# Selecting from crystals that contain potassium by longitudinal speed of sound

The task is to find which of 12 crystals that contain potassium has a longitudinal speed of sound of 3.79 km/s, within 0.10 km/s. The longitudinal speed of sound is calculated for one candidate at a time, with PBEsol in VASP.

Earlier calculations provide the mean nearest-neighbour distance for each of the candidates, which we collect in the table below.

| candidate | structure | mean nearest-neighbour distance (Å) |
|---|---|---|
| KNaBr2 | P4/mmm | 3.1439 |
| K2BaMgP2O8 | P-3m1 | 1.8281 |
| K3Cu3Sb2 | R-3m | 2.9014 |
| CsKF2 | P4/mmm | 2.8471 |
| K2Li2TeS | Imma | 2.8220 |
| KNiF3 | cubic perovskite | 2.1657 |
| K3NaSe2O6 | P-3 | 2.0349 |
| Cs2RbKS6 | Cm | 2.5695 |
| KLiO | I4/mmm | 2.0914 |
| K4ZnAsP | R3m | 2.8464 |
| CsKNaAlH6 | F-43m | 2.0725 |
| KBrO3 | R3m | 1.9153 |

Since earlier results for crystals that contain potassium show that a larger mean nearest-neighbour distance mostly comes with a lower longitudinal speed of sound, we choose the next candidate with this in mind.

K2BaMgP2O8 is calculated first, and its longitudinal speed of sound is 6.14 km/s. That is too high, so the next candidate should have a larger mean nearest-neighbour distance: K2Li2TeS, with 2.8220 Å, which gives 3.83 km/s. The search is thus finished after two runs, since this crystal is the one we set out to find.